### Control of density of states near the Fermi level in PtTe2 (CdI2 type) by share of Te replaced by Sb

The task is to find the share of Te replaced by Sb at which PtTe2 (CdI2 type) has a density of states near the Fermi level of 0.39 states/eV per atom, to within 0.01 states/eV per atom. Calculations with optB88-vdW, run in SIESTA 5.4.2, are used for this. The crystal structures were relaxed beforehand with PBE+D3(BJ). Calculations are available only at the following settings: 0, 5.56, 8.33 and 16.67 %.

The first run, at 5.56 %, gives 0.36 states/eV per atom. This is too low. One run does not show which direction to take, so a second run is made at 16.67 %, giving 0.31 states/eV per atom. Since the last step led away from the target, the next run is at 0 %, on the other side. It yields 0.39 states/eV per atom. Since this value is within the tolerance, no further run is needed. In total, the search took three runs.